## Selecting from crystals that contain indium by minimum direct gap

Our task is to find, among 13 crystals that contain indium, a crystal whose minimum direct gap is 2.08 eV, within 0.08 eV. Each candidate is calculated in turn with SCAN, using VASP 6.6.1. The crystal structures used here had been relaxed beforehand with r2SCAN.

We start from the mean atomic mass of the candidates, known in advance and given in the following table.

| candidate | mean atomic mass (u) |
|---|---|
| InTlSe2 (I4/mcm) | 119.29 |
| LiInSe2 (Pna2_1) | 69.93 |
| LuInO3 (R-3c) | 67.56 |
| Sc2AlIn2N5 (C2/m) | 41.66 |
| AlIn5As3P3 (P3m1) | 76.56 |
| CsNb2InO7 (P4/mmm) | 49.59 |
| AlIn7P8 (P-42m) | 67.41 |
| AlGa2In3P6 (Cm) | 58.06 |
| GaInAsP (R3m) | 72.61 |
| AlGa2InO6 (Cm) | 37.72 |
| AlIn3Sb2P2 (Amm2) | 84.61 |
| Zn3AlInO6 (R3m) | 39.45 |
| Al3Ga2In3P8 (Cm) | 50.79 |

To choose the next candidate, we use a trend seen in earlier results for crystals that contain indium: where the mean atomic mass is higher, the minimum direct gap is mostly smaller.

The first candidate is AlIn5As3P3, and its minimum direct gap comes out as 0.65 eV.

We fall short of the target, so the next candidate is AlGa2InO6, with a lower mean atomic mass of 37.72 u. Its result is 2.67 eV.

Joining the last two results by a straight line, we expect the target at a mean atomic mass near 49.06 u. The closest remaining candidate is CsNb2InO7 (49.59 u), which gives 0.45 eV.

By a straight-line estimate, we want a mean atomic mass of about 40.87 u. The remaining candidate closest to this is Sc2AlIn2N5, at 41.66 u, and it gives 2.03 eV.

That is close enough to the target of 2.08 eV, so this crystal is our answer.